**Pressure needed for a chosen volume per atom in ZnSe (wurtzite)**

Target: a volume per atom of 23.256 Å³ for ZnSe (wurtzite), within 0.040 Å³. Setting: pressure. Method: PET-OMat-S in UPET 0.3.1. The available settings are limited to 0, 0.5, 1 and 2 GPa.

We start at 0 GPa, which gives 23.648 Å³. The current value is too high. It is known that pressure lowers the volume per atom, so 0.5 GPa is the sensible next setting. It gives 23.441 Å³.

By a linear estimate from the last two points, the target sits at about 0.95 GPa. The run at 1 GPa, the closest available, gives 23.242 Å³. That falls within tolerance, which finishes the search in three runs.

The table below lists every run described above, in the order in which it was made.

| pressure (GPa) | volume per atom (Å³) |
|---|---|
| 0 | 23.648 |
| 0.5 | 23.441 |
| 1 | 23.242 |